## Selecting from crystals of space group P3m1 by band gap

Which of 10 crystals of space group P3m1 has a band gap of 2.142 eV, to within 0.080 eV? To answer this, the band gap is calculated for one candidate at a time, with r2SCAN in VASP. Before these calculations, the structures were relaxed with PBEsol.

As a guide, the table below shows the mean atomic mass of each candidate, known beforehand.

| candidate | mean atomic mass (u) |
|---|---|
| LiCrPBr | 42 |
| AlIn2As3 | 80 |
| NbWMo | 124 |
| In2Ni2Cu | 82 |
| LiAlS2 | 25 |
| In3SbAs2 | 103 |
| Sc2InN3 | 41 |
| In2Ni2Ag | 91 |
| Al5InN6 | 28 |
| Mg3Te2S | 60 |

For crystals of space group P3m1, previous results indicate that the band gap is mostly smaller where the mean atomic mass is higher. The search makes use of this when choosing the next crystal.

1. We start with LiCrPBr. Its band gap is 0.714 eV.
2. That is too low, so the next candidate is a crystal with a lower mean atomic mass: LiAlS2, whose mean atomic mass is 25 u. It gives 2.122 eV.

This crystal is therefore the one we were looking for, and no further candidates need checking.